Finding the biaxial strain in the (0001) plane at which CsK2 (P6_3/mmc) has the required mean nearest-neighbour distance

At which biaxial strain in the (0001) plane does the mean nearest-neighbour distance of CsK2 (P6_3/mmc) reach 4.37 Å, within 0.01 Å? This is answered with PBEsol calculations in SIESTA. Calculations can be carried out only at the following settings: -3, -2, -1 and 0 %.

A first run at 0 % yields 4.40 Å. Because stretching a crystal usually moves its atoms apart, a value that is too high indicates which side to search next. The choice is −2 %, giving 4.34 Å.

Next, a linear estimate through the last two runs gives about −1.0 %, so the run is made at −1 %, the nearest available. It gives 4.37 Å. This is within the tolerance of the target, and the search ends.